The goal: among 9 crystals of space group P1 that contain phosphorus, find a band gap of 0.301 eV. Within 0.070 eV is fine. The band gap comes from r2SCAN, run in the unnamed code, candidate by candidate. Structures first, then these numbers. The structures were relaxed with PBEsol. For each candidate we already know the mean atomic mass. Here it is:

```
candidate      mean atomic mass (u)
In4B2As3P3                    66.55
Zn4AsPH2O10                   29.41
Al3Ga2InAs2P4                 50.75
Ni4Bi3AsP4                    88.38
Ni4BiAs3P4                    66.03
MnIrB2P2                      55.12
Al2Ga3InAs4P2                 61.63
Al3Ga2InAs4P2                 58.07
In4B2As5P                     73.87
```

Here is a useful trend. Among crystals of space group P1 that contain phosphorus, when the mean atomic mass is higher, the band gap is mostly smaller. Earlier results show this. We follow it.

First candidate: Al3Ga2InAs2P4. Result: 1.705 eV.

That's above the target. We go for a higher mean atomic mass: In4B2As3P3, with 66.55 u. Result: 0.444 eV.

Too high. So next we want a higher mean atomic mass. That's In4B2As5P, at 73.87 u. It gives 0.281 eV.

That matches 0.301 eV. This is the one. It took three runs.